This part of the data set asks at which biaxial strain in the (0001) plane the mean nearest-neighbour distance of ScInO3 (R32) reaches 2.118 Å, within 0.002 Å. The answer comes from calculations with PBE in VASP 6.6.1. The settings covered by the runs are -1, 0, +1 and +2 %. No other settings can be checked with this data.

At +1 %, the first calculation gives 2.129 Å. Because stretching a crystal usually moves its atoms apart, a value that is too high tells us which side to search next. The next setting is -1 %, with a result of 2.108 Å.

From a straight line through the last two points, the target lies at about 0.0 %. The run at 0 %, which is closest to that, gives 2.118 Å. This is within the tolerance, and the search ends after three runs.